Finding the biaxial strain in the (0001) plane for a target maximum zone-centre phonon frequency without LO shift in GaInN2 (P3m1)

The task is to find the biaxial strain in the (0001) plane that gives GaInN2 (P3m1) a maximum zone-centre phonon frequency without LO shift of 660.8 cm⁻¹. The result may differ from the target by 1.0 cm⁻¹. Each run uses r2SCAN in VASP. The only settings that can be computed are -1.5, -0.75, 0, +0.75 and +1.5 %.

At +0.75 %, the first run gives 653.7 cm⁻¹. This is too low. With one run, the right direction is unknown. The second run uses +1.5 %. Its result is 647.1 cm⁻¹.

The last two runs define a straight line. That line meets the target at about −0.06 %. The next run is at the nearest available setting, 0 %, and gives 660.9 cm⁻¹. That meets the target of 660.8 cm⁻¹. No further runs are needed.